Calculations with PBEsol in VASP are used to find at which strain along [100] under uniaxial stress the transverse strain of Sr2TaAlO6 (P4/mmm) comes to -0.22 %, within 0.02 %. Runs are possible only at -1, -0.5, +0.5 and +1 %.

The search begins at -0.5 %, which gives 0.12 %. The current result is too high. It is known that a crystal that is stretched in one direction usually shrinks across it. This points to +1 %, which gives -0.22 %. That is close enough to -0.22 %. No further runs are needed.